Among 8 films that contain carbon, we look for one with a work function of 3.63 eV, within 0.03 eV, calculating the work function with PBE in Quantum ESPRESSO for one candidate at a time. Each candidate's mean nearest-neighbour distance is already available from earlier calculations, and we list these values here.

```
candidate         crystal structure    film  mean nearest-neighbour distance (Å)
ZrTiW2C4(010)                  C2/m   4.7 Å                                2.109
SiGeSn3C3(11-20)                R3m   3.6 Å                                1.930
Zr3Ti2VC6(010)                 C2/m   4.8 Å                                2.152
TaC(001)                  rock salt  13.4 Å                                2.182
HfTaC2(10-10)                  R-3m   5.6 Å                                2.078
Ti4CN(100)                     C2/m  13.4 Å                                2.072
TiC(110)                  rock salt  15.3 Å                                2.124
ZrC(110)                  rock salt   8.3 Å                                2.270
```

In earlier results for films that contain carbon, candidates with a larger mean nearest-neighbour distance mostly had a smaller work function, so we let the mean nearest-neighbour distance steer the search.

1. Calculating Ti4CN(100) first, we find a work function of 3.79 eV.
2. The value lies above the target, so we move to TiC(110), whose larger mean nearest-neighbour distance of 2.124 Å should help. It gives 3.93 eV.
3. TiC(110) does not follow the rule of thumb: its result lies further from the target, so the mean nearest-neighbour distance is not the whole story. The search continues. Being above the target, this calls for a candidate with a larger mean nearest-neighbour distance. ZrC(110), at 2.270 Å, gives 3.51 eV.
4. The result falls short of the target, which points to a smaller mean nearest-neighbour distance. We therefore take TaC(001) (2.182 Å) and obtain 3.62 eV.

This is close enough to 3.63 eV to satisfy the tolerance, and we take this crystal as the result.